The target is a volume per atom of 26.02 Å³ for BaPd2BiSb (Pmm2), within 0.04 Å³. To find the biaxial strain in the (001) plane that gives it, runs with SevenNet-0 in SevenNet were made. Runs are restricted to -2.4, -1.2, 0, +1.2 and +2.4 %, and no intermediate settings can be computed.

Starting at -2.4 %, the calculation yields 25.80 Å³.

Because stretching a crystal usually gives it more volume, a value that is too low calls for a move toward -1.2 %. The run there gives 26.02 Å³.

With this, the search is complete after two runs.